### On the share of Li replaced by Na at which Li4VInO6 (Cm) attains a prescribed formation energy

At what share of Li replaced by Na does the formation energy of Li4VInO6 (Cm) come to −1.9374 eV/atom, within a tolerance of 0.0060 eV/atom? This is settled by calculations at the PBEsol level in VASP. Calculations are, however, available only at 0, 25, 50, 75 and 100 %, so the answer must be drawn from these settings alone.

The first run, at 0 %, gives −2.1086 eV/atom. At the extreme setting tried first, the value came out too low. This leaves only the settings on one side of it, and of these 25 % is the next to be tried, yielding −2.0740 eV/atom. Since the previous step fell short, the setting is advanced to 50 %, where the result is −1.9538 eV/atom. The direction was correct and the distance insufficient. A run at 75 %, further along, gives −1.9393 eV/atom. With the target met to within the tolerance, nothing further is required.

All the runs discussed in this section are collected below, in order of execution.

```
share replaced (%),formation energy (eV/atom)
0,-2.1086
25,-2.0740
50,-1.9538
75,-1.9393
```